Finding the strain along a shortest lattice vector under uniaxial stress that gives W2MoSeS5 (single layer) a target band gap

This section determines the strain along a shortest lattice vector under uniaxial stress for which W2MoSeS5 (single layer) attains a band gap of 1.71 eV, to within 0.01 eV, using PBEsol calculations in Quantum ESPRESSO. Only the settings -1, -0.5, 0, +0.5 and +1 % are available for the runs.

Starting at 0 %, the calculation returns 1.76 eV.

This is too high, and a single run does not show which way the setting should move, so a second run is made at -0.5 %. It gives 1.78 eV.

A straight line through the last two results reaches the target at about +1.25 %. The nearest available setting is +1 %, which gives 1.71 eV.

The value now agrees with the target of 1.71 eV within the tolerance, and the search is complete after three runs.